One by one, 13 crystals of space group P4/mmm can be calculated with PBE in GPAW. The question is which of them has a mean nearest-neighbour distance of 2.73 Å, within 0.05 Å. What is known in advance is the mean atomic mass of each candidate, given in the following table.

```
candidate  mean atomic mass (u)
K2PdCl4                      47
K2AlF5                       25
AgRh                        105
MgIn                         70
BaFeCO2                      47
CaZrAl2O6                    28
Al4PdIr                      68
InPt5P                      160
Tl2BrCl                     131
SrSnPb2                     155
ScInN2                       47
InAg6Sn                     110
Ga2TeS                       75
```

Earlier results for crystals of space group P4/mmm show that those with a higher mean atomic mass mostly have a larger mean nearest-neighbour distance. This guides the choice of the next candidate.

Calculated first, CaZrAl2O6 yields a mean nearest-neighbour distance of 1.99 Å.

The result lies below the target. We move to a crystal with a higher mean atomic mass, AgRh (105 u), and get 2.73 Å.

AgRh meets the target with 2.73 Å, after two runs.